For GaInAsP (Pm), we want an electron affinity of 3.78 eV (within 0.01 eV) and ask which thickness of a film with (010) faces gives it. Calculations with HSE06@PBE in GPAW were used to find out. The geometries were relaxed first, using PBEsol, and then kept fixed for these calculations. The calculations could be done at 6.1, 10.2, 14.2 and 18.3 Å only.

At 14.2 Å, the result is 3.81 eV. This is higher than we want, and we need a second point to see which way to go. At 10.2 Å we get 3.87 eV.

We went in the wrong direction there. Switching to the other side, at 18.3 Å, gives 3.78 eV. This is close enough to 3.78 eV, and we are done after three runs.